Among 13 crystals of space group R-3m, the aim is to find one whose elastic constant C11 equals 89.1 GPa to within 4.0 GPa. Candidates are calculated one after another with PBEsol in VASP 6.6.1. For each candidate, the mean nearest-neighbour distance is known from earlier calculations and is given below.

```
candidate  mean nearest-neighbour distance (Å)
LuAgS2                                   2.690
Ca2PBr                                   2.892
Y2C                                      2.452
K3Cu3Sb2                                 2.901
CsLuS2                                   2.873
CaPbF4                                   2.387
TiAlC2                                   2.136
RbLuSe2                                  2.954
CaPbTe2                                  3.180
In2BrCl                                  3.164
Ba2NCl                                   2.888
SrZnO2                                   1.940
Bi                                       3.080
```

For crystals of space group R-3m, earlier results indicate that the mean nearest-neighbour distance and the elastic constant C11 mostly move in opposite directions: a larger mean nearest-neighbour distance tends to accompany a smaller value of elastic constant C11. The choice of candidates follows this. The calculation for Y2C, taken first, yields 143.3 GPa. To bring the value down, the next candidate is LuAgS2, with a larger mean nearest-neighbour distance of 2.690 Å. Its result is 144.6 GPa. Contrary to the rule of thumb, LuAgS2 lies further from the target than the previous candidate. Other factors besides the mean nearest-neighbour distance evidently matter, and the search goes on. Because the result is too high, RbLuSe2 is calculated next. Its mean nearest-neighbour distance of 2.954 Å is larger, and it yields 77.8 GPa. A linear estimate from the last two results puts the target near a mean nearest-neighbour distance of 2.909 Å. The nearest remaining candidate is K3Cu3Sb2 (2.901 Å), which yields 38.7 GPa. With K3Cu3Sb2, the result moved away from the target. The mean nearest-neighbour distance is therefore not all that counts, and further candidates are needed. To raise the value, the next candidate is CsLuS2, with a smaller mean nearest-neighbour distance of 2.873 Å. Its result is 88.0 GPa. This crystal fulfils the condition, which concludes the search.